### Adjustment of the density of BaSr2Ti3O9 (P-3m1) by biaxial strain in the (0001) plane

At which biaxial strain in the (0001) plane does the density of BaSr2Ti3O9 (P-3m1) come to 5.51 g/cm³, to within 0.01 g/cm³? Calculations with PBEsol in VASP 6.6.1 are used to answer this. Calculations are available only at the following settings: -0.5, 0, +0.5 and +1 %.

The first run, at +0.5 %, gives 5.47 g/cm³.

So far the result is too low. It is known that stretching a crystal usually lowers its density. The search therefore moves to 0 %, which yields 5.51 g/cm³. With this result inside the tolerance, the search is complete after two runs.